## Screening crystals that contain aluminium for a specified band gap

We look among 16 crystals that contain aluminium for one whose band gap equals 4.1 eV to within 0.2 eV. Each candidate in turn receives an LDA calculation in Quantum ESPRESSO. The geometries rest on PBEsol, with which we relax each crystal before the calculations reported here. Each candidate comes with a known mean atomic mass, listed here.

| candidate | mean atomic mass (u) |
|---|---|
| ScAlN2 (P4/mmm) | 25 |
| AlFe4GeO8 (F-43m) | 32 |
| AlIn2N3 (R3) | 50 |
| Al4InBN6 (P3m1) | 26 |
| AlGaIn2N4 (P3m1) | 48 |
| Al2O3 (Cmc2_1) | 20 |
| ScAlMgO4 (R3m) | 23 |
| AlGaB2N4 (Amm2) | 22 |
| Zr2AlC (P6_3/mmc) | 55 |
| ScTaAl2 (Pmn2_1) | 70 |
| Sc3AlN4 (Pmmm) | 27 |
| CaZrAl2O6 (P4/mmm) | 28 |
| Al2Ru (I4/mmm) | 52 |
| AlIn3AsP3 (P3m1) | 67 |
| AlCu3 (Pmmn) | 54 |
| AlBAs2 (P-4m2) | 47 |

The choice of the next candidate follows a trend seen in earlier results for crystals that contain aluminium: a higher mean atomic mass mostly comes with a smaller band gap.

The first candidate is AlFe4GeO8, and its band gap comes out as 0.0 eV. Too low a value calls for a lower mean atomic mass. With 20 u, Al2O3 fits, and its calculation yields 4.1 eV. Here the result agrees with the target of 4.1 eV, which identifies this crystal as the one sought.